The lattice parameter a of BaTi2PbO6 (Amm2) should reach 7.797 Å, within 0.004 Å. The pressure needed for this is found by PBEsol calculations in VASP. Runs can be made at 0, 3, 6 and 9 GPa and at no other settings.

At 0 GPa, the first run yields 7.850 Å.
The result so far is too high. The search continues on the side indicated by the fact that pressure usually shortens the lattice parameters, with 6 GPa giving 7.799 Å.
The result meets the target of 7.797 Å within tolerance, so the search stops here, after two runs.